Our task is to find, among 12 crystals that contain aluminium, a crystal whose effective hole mass is 0.965 mₑ, within 0.080 mₑ. Each candidate is calculated in turn with PBEsol, using Quantum ESPRESSO. Before these calculations, the structures were relaxed with a different method, PBE.

We start from values of minimum direct gap that were already calculated for every candidate:

| candidate | minimum direct gap (eV) |
|---|---|
| Al3BiO6 (R3) | 2.73 |
| TaNbAl2O8 (Cm) | 3.90 |
| Al2Ga3InP6 (Pm) | 1.41 |
| Al4SbAs3 (Amm2) | 0.66 |
| Al3AsP2 (P3m1) | 2.25 |
| Al3InO6 (R3) | 3.50 |
| NbAlO4 (I4_1/a) | 3.03 |
| Al3GaIn2N6 (P31m) | 1.35 |
| Al3GaIn2N6 (P3m1) | 1.00 |
| ScAlO3 (R3c) | 4.74 |
| Al2GaInN4 (P3m1) | 1.11 |
| AlInS3 (P6_3/mmc) | 0.91 |

We let earlier results for crystals that contain aluminium guide the choice. In those, a larger minimum direct gap mostly came with a larger effective hole mass.

1. First we calculate Al3InO6 and find 2.220 mₑ.
2. Since we are above the target, we choose a crystal with a smaller minimum direct gap. Al2Ga3InP6, at 1.41 eV, gives 0.262 mₑ.
3. By a straight-line estimate, we want a minimum direct gap of about 2.16 eV. The remaining candidate closest to this is Al3AsP2, at 2.25 eV, and it gives 0.297 mₑ.
4. Too low, then, and so the next candidate should have a larger minimum direct gap. We take NbAlO4 (3.03 eV) and find 1.020 mₑ.

This crystal meets the requirement, which completes the search.